## Which crystal fits? A target linear thermal expansion coefficient at 300 K among crystals of two elements

The task is to find a crystal among 10 crystals of two elements whose linear thermal expansion coefficient at 300 K is 13.0 ×10⁻⁶/K. A deviation of 0.6 ×10⁻⁶/K is allowed. We calculate one candidate after another with PBEsol in Quantum ESPRESSO 7.5. For each candidate, the shear modulus is already known from previous calculations. The table collects them.

| candidate | structure | shear modulus (GPa) |
|---|---|---|
| PtIr | P4/mmm | 142 |
| AlPt | P2_13 | 82 |
| CdCl2 | Pnnm | 14 |
| BaSe | rock salt | 23 |
| OsSe2 | Pa-3 | 116 |
| Rb2S | antifluorite | 8 |
| Al3Ag | Cu3Au type | 23 |
| MoP | NiAs type | 157 |
| BaO | rock salt | 38 |
| SrF2 | fluorite | 35 |

Earlier results for crystals of two elements show a trend. Those with a higher shear modulus mostly have a smaller linear thermal expansion coefficient at 300 K. We use this to choose the next candidate.

The first calculation is for OsSe2. It gives 6.2 ×10⁻⁶/K.

The result is below the target. The next candidate should have a lower shear modulus. We take BaO, whose shear modulus is 38 GPa. It gives 15.1 ×10⁻⁶/K.

The result is above the target. The next candidate should have a higher shear modulus. We take AlPt, whose shear modulus is 82 GPa. It gives 9.2 ×10⁻⁶/K.

The search ends here without a match. Based on the results so far and the rule that guided the search, the wanted crystal should have a shear modulus between 38 GPa and 82 GPa. None of the untried candidates has a shear modulus in that range. The closest result was that of BaO, with 15.1 ×10⁻⁶/K. The search took three runs in total.